Which share of Mg replaced by Zn gives Mg2SeS (I-42d) the lattice parameter a we want?

At which share of Mg replaced by Zn does the lattice parameter a of Mg2SeS (I-42d) reach 5.66 Å, within 0.01 Å? I answer this with PBEsol calculations in the unnamed plane-wave code. Runs are available at 0, 25, 50, 75 and 100 % and at no other setting.

I start at 100 % and get 5.50 Å.

Too low on the first run, at a setting that cannot be pushed further: so the remaining candidates all lie on one side. The next run uses 50 % and gives 5.66 Å.

That is within the tolerance, which ends the search.